Task: pick out, from 11 crystals of space group P-42m that contain phosphorus, one with a formation energy of −0.1315 eV/atom (within 0.0200 eV/atom). The formation energy comes from PET-OMAD-S runs in UPET, one crystal per run.

From earlier calculations we have the mean nearest-neighbour distance of all candidates. The table lists them.

| candidate | mean nearest-neighbour distance (Å) |
|---|---|
| Li3PSe2S2 | 2.253 |
| In4SbAs2P | 2.623 |
| Al4AsPN2 | 2.074 |
| In4AsPN2 | 2.309 |
| Ga2In2Sb3P | 2.573 |
| In4SbAsP2 | 2.609 |
| B4AsPN2 | 1.753 |
| Mg3Sb2As2P2 | 2.655 |
| Ga4SbAs2P | 2.439 |
| AlGa2InP4 | 2.390 |
| Ga4AsPN2 | 2.115 |

Earlier results for crystals of space group P-42m that contain phosphorus show a pattern. Those with a larger mean nearest-neighbour distance mostly have a higher formation energy. This guides our choice.

Our first choice is Mg3Sb2As2P2. The calculation gives −0.0938 eV/atom. This is above the target. Next comes In4SbAsP2, whose mean nearest-neighbour distance is smaller: 2.609 Å. It gives −0.1392 eV/atom. That is the crystal we wanted. It took two runs.